This entry seeks, among 8 crystals of space group P-43m, one with a density of 5.431 g/cm³, within 0.080 g/cm³. The density is calculated for one candidate at a time with PBEsol in VASP. The mean atomic mass of each candidate is already known:

```
candidate,mean atomic mass (u)
Na3CaLuSe4,66.7
Mg3ZnSe4,56.8
Mg3ZnO4,25.3
Li3TaS4,41.3
ZnCu3S4,48.0
Na7LiO4,19.3
Cu3AgBr4,77.3
Mg3ZnS4,33.3
```

Among crystals of space group P-43m, a higher mean atomic mass has mostly gone with a higher density in earlier results, and the search uses this to choose.

Li3TaS4 comes first. Its density is 2.511 g/cm³.

With the result too low, Cu3AgBr4 is chosen for its higher mean atomic mass of 77.3 u. It returns 5.474 g/cm³.

This crystal matches the target of 5.431 g/cm³ and is the one that was looked for. The search ends after two runs.